**Matching a wanted minimum direct gap within crystals that contain tin**

We search 11 crystals that contain tin for a minimum direct gap of 2.355 eV, within 0.080 eV, calculating one candidate at a time with r2SCAN+rVV10 in VASP. All structures were taken after a relaxation with rVV10. The table below gives the known mean atomic mass of every candidate.

```
candidate  structure  mean atomic mass (u)
SnPbO2        Cmc2_1                  89.5
MgSnO2          P4mm                  43.8
SnSb2Te4        R-3m                 124.7
GeSnTe2       Pmn2_1                 111.6
CdSnO2          P4mm                  65.8
CdSnO2        Cmc2_1                  65.8
GeSnO2        Pmn2_1                  55.8
ZrSnSeS3        P3m1                  64.2
ZnSnO2          P4mm                  54.0
SnSe2      CdI2 type                  92.2
SnBiSbSe4        R3m                 109.3
```

For crystals that contain tin, previous calculations show a trend: as the mean atomic mass rises, the minimum direct gap mostly falls. A higher mean atomic mass therefore suggests a smaller minimum direct gap. For SnPbO2, calculated first, the result is 1.947 eV. Too low. The next candidate should have a lower mean atomic mass, so we take CdSnO2 (Cmc2_1) (65.8 u). Its result is 1.460 eV. Against the rule of thumb, CdSnO2 (Cmc2_1) lies further from the target. Other factors than the mean atomic mass play a part, and we go on. To raise the result, we choose MgSnO2, whose mean atomic mass of 43.8 u is lower. The calculation gives 2.366 eV. That settles the search: this crystal is the one wanted.